### Ga6Te3Se2S (single layer): the strain along a shortest lattice vector under uniaxial stress that gives a chosen band gap

This section asks which strain along a shortest lattice vector under uniaxial stress gives Ga6Te3Se2S (single layer) a band gap of 0.981 eV, within 0.010 eV, and answers it with PBE calculations in GPAW. Calculations can be done at 0, +1.5, +3 and +6 % and at no other setting.

Starting at 0 %, the result is 1.228 eV. A value that is too high at the outermost setting leaves a single direction open. The search therefore continues with +1.5 % and obtains 1.163 eV. A linear estimate from the last two runs puts the target at about +5.7 %. The nearest available setting, +6 %, gives 0.974 eV. This agrees with 0.981 eV to within the tolerance, and the search is complete.